The task is to find the pressure at which Lu2GaInSe6 (P-6m2) has a lattice parameter c of 15.894 Å, to within 0.020 Å. The calculations use PBEsol in VASP. We can only run the calculation at the following settings: 0, 1.5, 3 and 6 GPa.

The starting run at 0 GPa comes out at 16.159 Å. So far the result is too high. We know that pressure usually shortens the lattice parameters, and this tells us which side to move to. The next setting is 1.5 GPa, and it gives 16.015 Å.

Fitting a straight line through the last two results gives about 2.8 GPa. The next run is at 3 GPa, as close as we can get, and it gives 15.885 Å. That is within the tolerance, and the search ends here.